### Finding the biaxial strain in the (010) plane at which Li2GeO3 (Cmc2_1) reaches a set maximum zone-centre phonon frequency without LO shift

Aim of these runs: find the biaxial strain in the (010) plane at which the maximum zone-centre phonon frequency without LO shift of Li2GeO3 (Cmc2_1) comes to 778 cm⁻¹ within 1 cm⁻¹. Method: PET-OMat-S+D3(BJ), program: UPET 0.3.1. Runs are possible at -0.5, 0, +0.5 and +1 % only, so I have to work with those points.

First run at +1 %: 770 cm⁻¹.

With the first run at an end of the range and its value too low, only settings on one side remain. I tried +0.5 % and got 772 cm⁻¹.

Closer, but not there yet. I go on to -0.5 %, which gives 778 cm⁻¹.

That is inside the tolerance, and I need no further runs.